At which biaxial strain in the (001) plane does the in-plane stress of VRuO4 (P2_1/c) reach 4.17 GPa, within 1.00 GPa? This is answered here by calculations with PBEsol in VASP 6.6.1. The data set covers the settings -2, -1, +1 and +2 % and no others.

At −1 %, the starting point, the result is −4.95 GPa. Because more stretching needs more tensile stress, a result that is too low tells us which side to search on. The next run uses +2 % and gives 9.31 GPa. The last two results, joined by a straight line, reach the target at about +0.9 %. Taking the nearest available setting, +1 %, gives 4.74 GPa. Since this lies within the tolerance, the search is finished.